A value of the pressure is looked for at which the mean nearest-neighbour distance of MnCdO2 (R-3m) lies within 0.01 Å of 2.21 Å. The calculations are done in CP2K 2026.2 with PBE. Runs are restricted to a fixed set of settings, namely 0, 5, 10 and 15 GPa.

To begin with, a calculation is made at 5 GPa. It gives 2.25 Å. So far the result is too high. It is known that pressure usually brings the atoms closer together. Accordingly, 10 GPa is tried next, and 2.23 Å is obtained. By a linear estimate through the last two points, about 15.0 GPa would be needed. The run is therefore made at 15 GPa, the nearest available setting, and gives 2.21 Å. This is within the tolerance, so the search is complete.